### Tuning the density of GaInSe2 (R3m) through the biaxial strain in the (0001) plane

Our aim is to find the biaxial strain in the (0001) plane at which GaInSe2 (R3m) has a density of 5.505 g/cm³, within 0.009 g/cm³. To this end we carry out a series of PBEsol+D3 calculations in GPAW. In answering this, we are restricted to the settings at which a run can be made, namely 0, +1, +2 and +3 %.

At 0 %, the first calculation gives a value of 5.565 g/cm³. To correct a value that is too high, we use the fact that stretching a crystal usually lowers its density. It points to +2 % as the next setting, for which we find 5.437 g/cm³. The straight line through the two most recent runs crosses the target at about +0.9 %. Taking the closest available setting, +1 %, we find 5.499 g/cm³. Since this is within the tolerance of the target, the search ends at this point.

To summarise the procedure, the table lists every run described so far, in the sequence in which it was performed.

| strain (%) | density (g/cm³) |
|---|---|
| 0 | 5.565 |
| 2 | 5.437 |
| 1 | 5.499 |